### A screen of films with (11-20) faces by electron affinity

We looked among 17 films with (11-20) faces for one whose electron affinity came to 3.26 eV, within 0.09 eV, calculating one candidate after another with PBEsol in GPAW. The atomic positions and cells came from an earlier relaxation with PBE.

Below are the candidates together with their band gap, as found in earlier calculations.

| candidate | crystal structure | film | band gap (eV) |
|---|---|---|---|
| Al5Ga3B2N10(11-20) | – | 8 Å, B at the surface | 2.11 |
| NaBiF4(11-20) | R-3m | 8.2 Å | 4.26 |
| Zn2CdTe3(11-20) | P3m1 | 8.9 Å | 1.59 |
| GaInSbAs(11-20) | P3m1 | 4.4 Å | 1.60 |
| AlIn2AsP2(11-20) | P3m1 | 8.3 Å | 1.35 |
| MnCdSe2(11-20) | R3m | 4.3 Å | 0.80 |
| AlGaIn2P4(11-20) | P3m1 | 10.1 Å | 1.51 |
| Zn3Se2S(11-20) | P3m1 | 4.0 Å | 2.75 |
| AlGaCu2O4(11-20) | P-3m1 | 7.4 Å | 0.86 |
| Hg(11-20) | P6/mmm | 5.6 Å | 0.57 |
| GaInP2(11-20) | P3m1 | 8.1 Å | 1.64 |
| GaInN2(11-20) | R3m | 10.2 Å | 0.63 |
| Ga3AsP2(11-20) | P3m1 | 5.9 Å | 0.40 |
| CuAgBr2(11-20) | P3m1 | 8.3 Å | 1.24 |
| AlBiO3(11-20) | R3c | 8.1 Å | 2.77 |
| MgBeO2(11-20) | P3m1 | 9.1 Å | 3.51 |
| GaInAs2(11-20) | P3m1 | 10.5 Å | 0.80 |

The choice of candidates drew on a pattern seen earlier in films with (11-20) faces: where the band gap was larger, the electron affinity was mostly smaller.

First came Hg(11-20), and its electron affinity turned out to be 3.76 eV. Too high, and the search moved to a larger band gap, choosing CuAgBr2(11-20) (1.24 eV), which gave 4.09 eV. The value for CuAgBr2(11-20) ended up further from the target, so the band gap evidently did not settle everything. The search proceeded. Since the value was above the target, Al5Ga3B2N10(11-20) was tried next, with a larger band gap of 2.11 eV. The result was 3.25 eV. This was the crystal in question, since its value lay within the tolerance of the target.